Question: at which biaxial strain in the (100) plane does the strain normal to the plane of AlCuTe2 (I-42d) reach 1.74 %, within 0.30 %? Answered by calculations with r2SCAN0 in VASP. Given: calculations can be carried out at -3, -1.5, +1.5 and +3 % and at no intermediate or further setting.

Starting at -3 %: 3.27 %. The value is too high. Given that a crystal that is stretched in a plane usually gets thinner across it, the appropriate next setting is -1.5 %. The run with -1.5 % gives 1.61 %.

The target is 1.74 %, and this result is within the tolerance. Total: two runs. Exact value 1.74 %: at about -1.62 %, by interpolation between runs.